**The mean nearest-neighbour distance of ZnCdTe2 (P-4m2) as a function of biaxial strain in the (110) plane**

Target: a mean nearest-neighbour distance of 2.7269 Å for ZnCdTe2 (P-4m2), within 0.0020 Å. Setting: biaxial strain in the (110) plane. Method: PBE in SIESTA. Calculations are available only at -2.4, -1.2, 0, +1.2 and +2.4 %.

A first run at 0 % yields 2.7205 Å.
Because stretching a crystal usually moves its atoms apart, a result that is too low points to +1.2 %. That setting gives 2.7282 Å.
It matches the target of 2.7269 Å within the tolerance. No further runs are needed.
An interpolation between the runs places exactly 2.7269 Å at about +1.00 %.